The task here is to find the share of Ga replaced by In at which AlGa2Sb2As (Cm) has a Debye temperature of 251.50 K, allowing 2.00 K either way. The calculations use MACE-MPA-0 in MACE. For this question, I am limited to 0, 25, 50 and 75 %.

I start with a run at 75 % and obtain 226.90 K.

Since I began at an extreme setting and the value was too low, every remaining candidate lies on one side of it. I therefore move to 50 % and obtain 238.68 K.

A straight line through the last two runs reaches the target at about 23 %. The nearest setting available is 25 %, which gives 250.29 K.

This is within the tolerance, so the search ends here.